For Ir2RuWO8 (Cmmm), the biaxial strain in the (100) plane is varied until the density comes to 10.4 g/cm³ within 0.1 g/cm³, with each run calculated by PBE in VASP 6.6.1. We can run the calculations at -3, -2, -1 and 0 %, and at no other settings.

The first run, at -1 %, gives 10.1 g/cm³.

Our value at this stage is too low, and stretching a crystal usually lowers its density. The next setting is therefore -3 %, with a result of 10.4 g/cm³.

Being within the tolerance, this result concludes the search.